The task: find the pressure that gives SiC (wurtzite) a change in volume per atom of −6.54 %, within 0.30 %. We use PBEsol in Quantum ESPRESSO 7.5. The available runs use 5, 10, 15 and 20 GPa, and nothing lies in between.

The first run, at 15 GPa, gives −5.82 %. The result lies above the target, and one run leaves the direction open. We therefore calculate at 10 GPa and find −4.06 %. This moves away from the target. We therefore turn to the other side and try 20 GPa, which yields −7.44 %. No available setting meets the target of −6.54 %. The neighbouring settings 15 GPa and 20 GPa bracket it, yet both miss the tolerance. Of the two, 15 GPa comes closest at −5.82 %, and a linear interpolation places the target near 17.2 GPa.